# Locating a target basal-plane Drude plasma energy among crystals that contain arsenic

Which of 8 crystals that contain arsenic reaches a basal-plane Drude plasma energy of 5.035 eV, within 0.200 eV? Each candidate is calculated in turn with PBEsol in VASP 6.6.1.

The Fermi velocity of each candidate, known from earlier calculations, is listed below.

```
candidate  structure  mean Fermi velocity (×10⁵ m/s)
Sc2AsS          R-3m                           6.212
ZrAs        wurtzite                           1.621
GaInAs2         R-3m                           7.952
HfTiAsC       P4/mmm                           5.438
TaAs2         I4/mmm                           9.021
Ga2AsP          R-3m                           8.384
AlWAsC          P3m1                           6.569
ZrAs       NiAs type                           4.192
```

For crystals that contain arsenic, earlier results show that a higher Fermi velocity mostly goes with a higher basal-plane Drude plasma energy, and this guides the choice.

The first candidate is GaInAs2, with a basal-plane Drude plasma energy of 7.486 eV. Since the result lies above the target, the next candidate should have a lower Fermi velocity. The choice is ZrAs (NiAs type) (4.192 ×10⁵ m/s), giving 3.435 eV. Drawn through the last two results, a straight line meets the target at a Fermi velocity of about 5.677 ×10⁵ m/s. Nearest among those left is HfTiAsC, at 5.438 ×10⁵ m/s. It yields 4.649 eV. The last two results, joined by a straight line, point to a Fermi velocity of about 5.834 ×10⁵ m/s. Of the remaining crystals, Sc2AsS, with 6.212 ×10⁵ m/s, is closest and gives 4.851 eV. With this value inside the tolerance, the search is complete after four runs.